**Crystals that contain silicon: identification of a crystal with a specified band gap**

Which of 13 crystals that contain silicon has a band gap of 5.62 eV, within 0.30 eV? The band gap is calculated with GLLB-SC in GPAW, one candidate at a time. Prior to these calculations, all structures had been relaxed with PBEsol. The mean atomic mass, already known, is listed for each candidate:

| candidate | structure | mean atomic mass (u) |
|---|---|---|
| SiGeO4 | P6_3mc | 27 |
| SnSiO4 | P2_1 | 35 |
| TiSi4GeN8 | F-43m | 25 |
| MgZnSi2N4 | P2_1 | 25 |
| ZnSiN2 | P3m1 | 30 |
| SiO2 | P6_3/mmc | 20 |
| Si7Sn3 | Imm2 | 55 |
| HfPtSi | half-Heusler | 134 |
| Si3Ge | Cm | 39 |
| Si3Ge2Sn | Imm2 | 58 |
| HfSiC2 | R3m | 58 |
| SiGe2Sn | I-42d | 73 |
| Si2Ge | Imma | 43 |

In earlier results for crystals that contain silicon, the band gap is mostly smaller where the mean atomic mass is higher. This was taken as a guide for the search among crystals that contain silicon.

1. The search begins with SiGe2Sn, which gives 0.76 eV.
2. The value falls short of the target. A lower mean atomic mass is chosen, that of MgZnSi2N4 (25 u), giving 5.81 eV.

This matches the target within the tolerance, and the search ends with this crystal.